We want to know at which strain along [0001] under uniaxial stress the maximum zone-centre phonon frequency without LO shift of Ga3Cu2 (P-3m1) comes to 232.5 cm⁻¹, give or take 1.0 cm⁻¹. The calculations were done with r2SCAN in the unnamed code. I should say that runs are possible at 0, +0.75, +1.5 and +2.25 % and at nothing in between.

I started at +0.75 %, which gave 223.5 cm⁻¹.

This is below the target, but a single run doesn't show which way to move. A second run at +2.25 % gave 209.5 cm⁻¹.

Drawing a straight line through the last two results puts the target at roughly -0.21 %. The closest setting I could use was 0 %, and it gave 232.3 cm⁻¹.

That meets the target within the tolerance, so there was no need to go further. In all, the search used three runs.